To find the biaxial strain in the (100) plane that gives Ge2Bi2Te5 (Cm) a volume per atom of 34.234 Å³ within 0.100 Å³, I ran PBE calculations in VASP. The setup allows runs at -2, -1, 0, +1 and +2 % and at no other settings.

The first run, at 0 %, gives 33.722 Å³. The value so far is too low. Since stretching a crystal usually gives it more volume, the next run was +1 %, which gave 34.251 Å³. This lies within the tolerance of the target, which ends the search.